### Setting the lattice parameter b of Al8Sn3C3 (C2/m) by adjustment of the pressure

We seek the pressure at which Al8Sn3C3 (C2/m) attains a lattice parameter b of 3.1727 Å, within 0.0030 Å, using PET-OMAD-S calculations in UPET. Calculations are, however, available only at 0, 2.5, 5 and 7.5 GPa, so the answer must be drawn from these settings alone.

We begin at 2.5 GPa, which gives 3.2201 Å.
It is known that pressure usually shortens the lattice parameters. As the result obtained so far is too high, the search moves accordingly to 7.5 GPa, where the value is 3.1732 Å.
The result lies within the tolerance, so no further runs are needed.